### Choosing the share of O replaced by S that gives MgO (rock salt) a wanted mean nearest-neighbour distance

The question is at which share of O replaced by S the mean nearest-neighbour distance of MgO (rock salt) reaches 2.2170 Å, within 0.0300 Å. Calculations with PBE in Quantum ESPRESSO 7.5 answer it. The available settings are limited to 0, 25, 50 and 100 %.

At 50 %, the first run gives 2.3998 Å. The first value lies above the target. One run cannot tell which way to move. A second run at 100 % gives 2.6141 Å. By a linear estimate, the target lies at about 7 %. We take the nearest available setting, 0 %. The result is 2.1279 Å. Drawing a straight line through the last two results gives about 18 % for the target. The nearest setting available is 25 %. It yields 2.2896 Å. The settings 0 % and 25 % are neighbours. The target of 2.2170 Å lies between their results. Neither result is within the tolerance. The closer one comes from 25 %, with 2.2896 Å. A straight line between the two results reaches the target at about 14 %.

Here is the complete list of runs described above. They appear in the order in which they were carried out.

| share replaced (%) | mean nearest-neighbour distance (Å) |
|---|---|
| 50 | 2.3998 |
| 100 | 2.6141 |
| 0 | 2.1279 |
| 25 | 2.2896 |